For SiC (zinc blende), I searched for the strain along [111] under uniaxial stress that gives a Poisson's ratio of 0.141 within 0.002, using calculations with PBEsol in Quantum ESPRESSO. My calculations are limited to the settings 0, +1.5, +3 and +4.5 %.

My first run, at 0 %, gave 0.171. The starting setting was already at the limit of the range, and the value was too high, so only one direction was left to search. The run with +1.5 % gave 0.162. Using the last two runs for a linear estimate, I expected the target at roughly +5.0 %. At +4.5 %, the closest setting I had, the result was 0.141. The result is within the tolerance, which ended the search after three runs.

All of the runs from this section are summarised below in the order they were made.

```
strain (%)  Poisson's ratio
0                     0.171
1.5                   0.162
4.5                   0.141
```